We look for the pressure that brings the mean nearest-neighbour distance of Cs2NbCuSe4 (Fddd) to 2.6992 Å, allowing a tolerance of 0.0010 Å. The calculations use PET-OMAD-S in UPET. Calculations are available only at 0, 0.5, 1 and 1.5 GPa, so the answer has to be one of these settings.

The first run, at 0 GPa, gives 2.7194 Å. With the value too high, the relevant fact is that pressure usually brings the atoms closer together. Accordingly the next run uses 0.5 GPa, giving 2.7081 Å. Drawing a straight line through the last two results, we expect the target near 0.89 GPa. We therefore run at 1 GPa, the closest available setting, and obtain 2.6985 Å. Since this is within the tolerance of the target value, the search is complete after three runs.